Here we search among 8 crystals of space group R3m for one with a basal-plane product of resistivity and mean free path of 13.08 ×10⁻¹⁶ Ω m², within 0.20 ×10⁻¹⁶ Ω m². Each candidate is calculated in turn with PBEsol in the unnamed plane-wave code. Before starting, we gather the volumes per atom of the candidates from earlier calculations, as shown in the table below.

\begin{tabular}{lr}
\hline
candidate & volume per atom (Å³) \\
\hline
TiTaCN & 10.21 \\
TaNbCN & 10.83 \\
Ti2SiN & 12.02 \\
Ti2AlC & 13.62 \\
NbAlC & 12.45 \\
ZrNbCN & 11.47 \\
TiNbCN & 10.21 \\
TiVCN & 9.06 \\
\hline
\end{tabular}

To choose the next candidate, we rely on a trend seen in earlier results for crystals of space group R3m: a larger volume per atom mostly comes with a larger basal-plane product of resistivity and mean free path.

Our first choice is TiVCN. Its basal-plane product of resistivity and mean free path is 8.04 ×10⁻¹⁶ Ω m². The value is too low. TaNbCN has a larger volume per atom, namely 10.83 Å³, so it comes next, giving 6.78 ×10⁻¹⁶ Ω m². With TaNbCN, the result went away from the target, contrary to the rule of thumb. Clearly the volume per atom is not the whole story, but we continue. To bring the result up, we choose Ti2AlC, whose volume per atom is larger at 13.62 Å³. The calculation gives 13.16 ×10⁻¹⁶ Ω m². This crystal meets the target of 13.08 ×10⁻¹⁶ Ω m² within the tolerance, which ends the search after three runs.